Objective: find the biaxial strain in the (10-10) plane at which the density of Cr3Fe2O8 (R3m) reaches 4.93 g/cm³ within 0.01 g/cm³. Each run is a PBEsol calculation in VASP. Runs are available only at the following settings: -2, -1, 0, +1 and +2 %.

The initial calculation at 0 % yields 4.87 g/cm³. As stretching a crystal usually lowers its density, a value that is too low indicates on which side to continue. The next run uses −2 % and yields 4.98 g/cm³. The last two results, joined by a straight line, put the target near −1.1 %. The run is made at −1 %, the closest available setting, and gives 4.93 g/cm³. The search is terminated: the tolerance is satisfied after three runs.